The target here is a band gap of 0.191 eV for ZnCdH2F2 (Cmmm), accepted within 0.030 eV. Runs at different values of the pressure are calculated with PBEsol in VASP until one meets it. Calculations are possible at 0, 5, 10 and 15 GPa. Settings in between these values are not covered.

The first run, at 5 GPa, gives 0.539 eV. The result lies above the target. With only one run, the direction is not yet known, so the next run is placed at 15 GPa. It gives 0.200 eV. This result is within the tolerance, so the search ends here.